The question is which of 12 crystals that contain phosphorus has a density of 6.5 g/cm³, within 0.1 g/cm³. I answer it by calculating the candidates one after another with r2SCAN in the unnamed code.

The mean atomic mass of each candidate is already known and is listed below.

```json
[
  {"candidate": "Zn3In3AsP2Te3 (Cm)", "mean atomic mass (u)": 88.4},
  {"candidate": "In4AsP3 (P-43m)", "mean atomic mass (u)": 78.4},
  {"candidate": "ScP (P6_3/mmc)", "mean atomic mass (u)": 38.0},
  {"candidate": "GaB3Sb2AsP (Pm)", "mean atomic mass (u)": 56.4},
  {"candidate": "Al2SbP (P3m1)", "mean atomic mass (u)": 51.7},
  {"candidate": "CaPCN (R3m)", "mean atomic mass (u)": 24.3},
  {"candidate": "AlB2SbP2 (P3m1)", "mean atomic mass (u)": 38.7},
  {"candidate": "Ga3As2P (I-4m2)", "mean atomic mass (u)": 65.0},
  {"candidate": "YCd4PO4 (P4/mmm)", "mean atomic mass (u)": 63.4},
  {"candidate": "Ga6SbAs2P3 (Pm)", "mean atomic mass (u)": 65.2},
  {"candidate": "Mo2SbP (P-6m2)", "mean atomic mass (u)": 86.2},
  {"candidate": "Al5As3P2 (R3m)", "mean atomic mass (u)": 42.2}
]
```

Among crystals that contain phosphorus, earlier results show that a higher mean atomic mass mostly goes with a higher density. I let this guide which candidate to try. The first candidate is Mo2SbP, with a density of 8.5 g/cm³. Since the result is too high, I moved to YCd4PO4, whose mean atomic mass is lower at 63.4 u. The result is 6.4 g/cm³. This is the crystal I was looking for, so the search ends after two runs.